## Finding the biaxial strain in the (110) plane that gives Al2Pt (antifluorite) a chosen Fermi velocity

The question is which biaxial strain in the (110) plane gives Al2Pt (antifluorite) a Fermi velocity of 9.65 ×10⁵ m/s, with a tolerance of 0.02 ×10⁵ m/s. Runs with PBEsol in FLEUR settle it. The calculations cover only the settings 0, +1.5, +3 and +4.5 %.

A first calculation at 0 % returns 9.93 ×10⁵ m/s. An extreme setting starts the search, and its result exceeds the target. This leaves candidates on one side only. Among them, +1.5 % comes next and gives 9.81 ×10⁵ m/s. A straight line through the two latest runs meets the target near +3.5 %. The closest setting on offer is +3 %. It returns 9.66 ×10⁵ m/s. This meets the target 9.65 ×10⁵ m/s within the tolerance and ends the search after three runs.

For reference, the next table gathers all of these runs in the sequence in which they were performed.

```
strain (%)  mean Fermi velocity (×10⁵ m/s)
0                                     9.93
1.5                                   9.81
3                                     9.66
```